We looked for the pressure that brings the mean nearest-neighbour distance of HfSn3O8 (P-42m) to 2.0182 Å (tolerance 0.0004 Å), calculating with PET-OMAD-S in UPET. We can carry out calculations at 0, 2, 4 and 6 GPa, and at no other settings.

Starting at 0 GPa, we obtain 2.0268 Å. The current value is too high. As pressure usually brings the atoms closer together, 2 GPa is the sensible next step, and it gives 2.0238 Å. The last two points, joined by a straight line, meet the target at about 5.7 GPa. We used 6 GPa, the nearest setting, which gives 2.0180 Å. With 2.0180 Å at 6 GPa, the target of 2.0182 Å is met after three runs.